# Dependence of the in-plane stress of RbAuC2N2 (R-3) on biaxial strain in the (0001) plane

This entry determines the biaxial strain in the (0001) plane at which the in-plane stress of RbAuC2N2 (R-3) reaches -0.122 GPa, within 0.010 GPa, using PET-OMat-S calculations in UPET. Calculations are available only at the following settings: -1.6, -0.8, +0.8 and +1.6 %.

At -0.8 %, the starting point, the result is -0.059 GPa.

Given that more stretching needs more tensile stress, and that the present result is too high, the search continues with -1.6 %. The value there is -0.125 GPa. Here the result is close enough to -0.122 GPa to fall within the tolerance, which ends the search.